A search of crystals of four elements for a given maximum zone-centre phonon frequency without LO shift

Calculations with PBE in Quantum ESPRESSO 7.5 are used to search 11 crystals of four elements for one with a maximum zone-centre phonon frequency without LO shift of 256.5 cm⁻¹, within 20.0 cm⁻¹. Only one candidate is calculated at a time.

Earlier calculations provide the volume per atom for every candidate, as given in the following table.

| candidate | structure | volume per atom (Å³) |
|---|---|---|
| Ti2SnPbO6 | P4mm | 14.02 |
| AlInCu2S4 | P-3m1 | 21.08 |
| AlGaIn2O4 | P-3m1 | 12.62 |
| Zn2Cd2SeS3 | P3m1 | 23.93 |
| Cd2HgSeS2 | P3m1 | 27.52 |
| AlGaInN3 | Imm2 | 10.52 |
| Li2HIO | Pnma | 19.70 |
| Cu3TeS3Cl | R3m | 20.68 |
| BaHfMoO6 | F-43m | 14.62 |
| Bi4PClO4 | C2/m | 19.52 |
| MgZn2CdSe4 | P-42m | 25.84 |

The selection is guided by earlier results for crystals of four elements, in which a larger volume per atom mostly accompanies a lower maximum zone-centre phonon frequency without LO shift. Cu3TeS3Cl is calculated first. The result is 332.8 cm⁻¹. As the result is too high, AlInCu2S4 is taken next, its volume per atom of 21.08 Å³ being larger. The calculation gives 440.6 cm⁻¹. For AlInCu2S4, the value departs from the target instead of approaching it, which shows that the volume per atom is not the only factor. The search goes on. A value above the target calls for a crystal with a larger volume per atom. The choice falls on Zn2Cd2SeS3 (23.93 Å³), which yields 310.6 cm⁻¹. A straight-line estimate gives a volume per atom of approximately 25.12 Å³ for the target. Of the candidates left, MgZn2CdSe4 lies nearest, at 25.84 Å³, and a value of 284.3 cm⁻¹ is found. Since the result exceeds the target, the next candidate should have a larger volume per atom. Cd2HgSeS2 is chosen (27.52 Å³), and 265.8 cm⁻¹ is obtained. This result is within the tolerance of the target, so the search among the crystals is complete.